**Density of crystals that contain tin: screening for a target value**

A crystal with a density of 6.499 g/cm³ (tolerance 0.100 g/cm³) is sought among 12 crystals that contain tin. Each candidate is calculated in turn, using r2SCAN+rVV10 in VASP 6.6.1.

The candidates are listed with their known mean atomic masses:

\begin{tabular}{lrr}
\hline
candidate & structure & mean atomic mass (u) \\
\hline
HfPt2SnTe8 & P2/m & 142 \\
Ge3SnO6 & R3 & 43 \\
SnPbF4 & C222\_1 & 67 \\
SiSn & P-3m1 & 73 \\
SnPbF4 & P4/nmm & 67 \\
Pt3Sn & Cu3Au type & 176 \\
Si4Ge4Sn3C3 & R3m & 57 \\
ZnCd2Sn3O6 & P4mm & 62 \\
SnTe & Cmc2\_1 & 123 \\
Mo2Sn2Se3S5 & Cm & 69 \\
SnS2 & P6\_3mc & 61 \\
SnTe2 & P6\_3mc & 125 \\
\hline
\end{tabular}

Previous results show that, for crystals that contain tin, the mean atomic masses and densities mostly rise together: a higher mean atomic mass goes with a higher density. The choice was made accordingly.

1. The first candidate is ZnCd2Sn3O6. Its density comes out as 6.203 g/cm³.
2. Since the result is too low, SnPbF4 (C222_1) follows, its mean atomic mass being higher at 67 u. It gives 6.566 g/cm³.

This matches the target within the tolerance, and the search ends with this crystal.